We want to find the share of Ga replaced by Sc at which ZnGa2O4 (spinel) has a longitudinal speed of sound of 7.581 km/s, within 0.030 km/s. The runs are done with r2SCAN+D3(BJ) in the unnamed code. Keep in mind that calculations are available only at 25, 50, 75 and 100 %, so the answer has to be one of these settings.

We start at 50 % and obtain 7.356 km/s.

The value is below the target. With only one point we cannot yet tell the direction, so we try 25 %, which gives 7.212 km/s.

The linear estimate through the last two runs is about 89 %. At 100 %, the nearest setting available, the result is 7.890 km/s.

From the last two runs, a linear estimate gives roughly 66 %. The closest available choice is 75 %, where we find 7.585 km/s.

The result lies within the tolerance, and we are done.